Adjusting biaxial strain in the (0001) plane to reach a set density for MnInO3 (P6_3/mmc)

This report covers a search for the biaxial strain in the (0001) plane that gives MnInO3 (P6_3/mmc) a density of 6.47 g/cm³ within 0.01 g/cm³, based on PBEsol calculations in VASP. The available settings are limited to -2.4, -1.6, -0.8 and 0 %, and no runs are possible in between.

At 0 %, the first calculation yields 6.30 g/cm³. Status: the value is too low. It is known that stretching a crystal usually lowers its density. Setting -1.6 % lies on the side this indicates, and its result is 6.41 g/cm³.

A straight line through the two latest points meets the target near -2.47 %, so -2.4 % is chosen. Result: 6.47 g/cm³. The search ends here, since the result is close enough to the target. Total: three runs.

The following table records each of the runs above in the sequence in which they were made.

| strain (%) | density (g/cm³) |
|---|---|
| 0 | 6.30 |
| -1.6 | 6.41 |
| -2.4 | 6.47 |